We want the share of Ti replaced by Si that brings the volume per atom of TiO2 (P4_2/mnm) to 9.17 Å³. A deviation of up to 0.10 Å³ is accepted. The runs use PBEsol, in VASP. Calculations can be run at 0, 25, 50, 75 and 100 %, and at no other setting.

A first calculation at 100 % gives 7.87 Å³. Starting at an extreme setting gave a value that was too low. Only one direction is now open. The next run uses 75 % and returns 8.50 Å³. On a straight line through the last two results, the target lies at about 48 %. At 50 %, the nearest available setting, we get 9.10 Å³. The target is met, so the search finishes.

All of these runs are collected in the following table. They appear in the order they were carried out.

| share replaced (%) | volume per atom (Å³) |
|---|---|
| 100 | 7.87 |
| 75 | 8.50 |
| 50 | 9.10 |